## Looking through gallium-doped crystals for a target value of maximum gap near the Fermi level

Goal: among 10 gallium-doped crystals, find one with a maximum gap near the Fermi level of 0.66 eV (tolerance 0.10 eV). Each candidate is calculated separately in tblite 0.8.0 at the GFN1-xTB level.

Listed here: change in volume per atom for every candidate, taken from earlier calculations.

```
candidate  crystal structure                      defect  change in volume (%)
Si4Ge5Sn                  Cm  Ga-doped, cell of 30 atoms                 0.750
Si2GeC3                 P3m1  Ga-doped, cell of 24 atoms                 1.633
SiGe             zinc blende  Ga-doped, cell of 32 atoms                 0.788
Si2GeN4                   Cc  Ga-doped, cell of 28 atoms                 0.997
Mo2SeS3                  R3m  Ga-doped, cell of 24 atoms                 1.236
BN                  wurtzite  Ga-doped, cell of 72 atoms                 2.593
SiC                     Imm2  Ga-doped, cell of 30 atoms                 0.982
Si5Ge6Sn                  C2  Ga-doped, cell of 48 atoms                -0.179
Si5Ge3                    Cm  Ga-doped, cell of 32 atoms                 0.658
GeSiC2                   R3m  Ga-doped, cell of 28 atoms                 1.355
```

Guide for the choice: in earlier results for gallium-doped crystals, change in volume per atom and maximum gap near the Fermi level mostly rise together.

1. Beginning with Ga-doped Si5Ge3 gives 0.23 eV.
2. The result lies below the target. The next candidate therefore has a larger change in volume per atom: Ga-doped SiGe, at 0.788 %, which gives 0.33 eV.
3. To bring the value up, Ga-doped SiC is chosen (change in volume per atom 0.982 %, larger). Result: 0.66 eV.

This is the crystal that was looked for, so the search stops here.